## Finding the biaxial strain in the (001) plane that gives NbPb2SbO6 (Amm2) the minimum direct gap we want

Here we're looking for the biaxial strain in the (001) plane that gives NbPb2SbO6 (Amm2) a minimum direct gap of 0.743 eV, within 0.040 eV. The calculations are done with r2SCAN in VASP 6.6.1. All structures had already been relaxed with PBEsol before these calculations. We can only run it at -1.2, 0, +1.2 and +2.4 %, so those are the settings to pick from.

First try: +2.4 %, which gives 1.213 eV.

Here the first run already used the outermost setting and landed too high. With only one side left to try, we take +1.2 %, and the result is 1.030 eV.

From a straight line through the last two runs, the target should be around -0.7 %. We run at -1.2 %, the nearest available setting, and get 0.496 eV.

If you draw a straight line through the last two points, it reaches the target near -0.1 %. So we go to 0 %, the closest available, and get 0.721 eV.

So we're within the tolerance, and that ends the search.